## Searching crystals that contain titanium for a target formation energy

The target is a formation energy of −0.7526 eV/atom with a tolerance of 0.1000 eV/atom, among 11 crystals that contain titanium. Calculations use SevenNet-0 in SevenNet, one candidate at a time.

The table lists the mean nearest-neighbour distance of each candidate, taken from earlier calculations.

```
candidate      structure  mean nearest-neighbour distance (Å)
TiSiO4            I4_1md                                1.800
Ba2SrTi3O9          Amm2                                2.063
NaLaTiNbO6         F-43m                                2.140
Ti5Pt5Si2Ge3         R3m                                2.559
Ti4Fe2CN           P-3m1                                2.222
TiSnPb2O6           P4mm                                2.060
TiCo           CsCl type                                2.580
TiNiSi2Ge2          F222                                2.618
Ti4V4Mn4FeCo3       I4mm                                2.452
TiNb2Mn3P6         P-31m                                2.415
Ti3Pt3Si2Ge          P-6                                2.539
```

Among crystals that contain titanium, a larger mean nearest-neighbour distance has mostly gone with a higher formation energy in earlier results, and the search uses this. We begin with TiNiSi2Ge2. Its formation energy comes out as −0.1872 eV/atom. The value is too high. Moving to a smaller mean nearest-neighbour distance, we take Ti4V4Mn4FeCo3, whose mean nearest-neighbour distance is 2.452 Å, and obtain −0.3447 eV/atom. A straight line through the last two results puts the target at a mean nearest-neighbour distance of about 2.022 Å. Of the remaining candidates, TiSnPb2O6 comes nearest (2.060 Å) and gives −1.8881 eV/atom. A linear estimate from the last two results places the target near a mean nearest-neighbour distance of 2.348 Å. The closest candidate left is TiNb2Mn3P6, at 2.415 Å, which yields −0.7857 eV/atom. The result meets the target, so this crystal ends the search.